# Pressure as a means of fixing the band gap of W3MoS8 (Imm2)

Aim: to find the pressure at which the band gap of W3MoS8 (Imm2) reaches 0.60 eV, within 0.02 eV. Method: LDA calculations in SIESTA. Calculations can be carried out at the following settings only: 0, 2, 4 and 8 GPa.

At 0 GPa the first result is 0.74 eV.

The first run used an end setting of the range and its result was too high, so only settings on one side remain. The next is 2 GPa, which gives 0.60 eV. With this result inside the tolerance, the search is concluded.